Task for Na2Pb2I3Cl3 (P-4m2): tune the pressure until the mean nearest-neighbour distance hits 3.106 Å, within 0.005 Å. All runs use PBE in VASP. The setup allows runs at 0, 0.5, 1 and 2 GPa and at no other settings.

At 0.5 GPa the calculation returns 3.119 Å. The current value is too high. Because pressure usually brings the atoms closer together, the search continues with 2 GPa and gets 3.062 Å. The linear estimate from the last two runs points to 0.84 GPa. We run at 1 GPa, the closest setting we have, and get 3.096 Å. The search ends here without a setting that fits. Results for 0.5 GPa and 1 GPa lie on either side of 3.106 Å, and neither is close enough. Of the two, 1 GPa is closest, giving 3.096 Å. Interpolating linearly between them gives about 0.78 GPa.